This search looks for the biaxial strain in the (010) plane at which the minimum direct gap of SrTiO3 (Amm2) comes to 4.15 eV, within 0.01 eV. Each run uses G0W0@PBEsol in VASP. These calculations start from structures relaxed with a different method, PBE. Only the values -2, -1, 0, +1 and +2 % can be sampled in the calculations.

At 0 %, the first run gives 4.11 eV. The result is below the target. A single run cannot show the direction, so the next run is at +2 %. It gives 4.26 eV. A straight line through the last two runs reaches the target at about +0.5 %. The nearest available setting is +1 %, which gives 4.14 eV. At +1 %, the value is 4.14 eV. This meets the target of 4.15 eV. The search took three runs.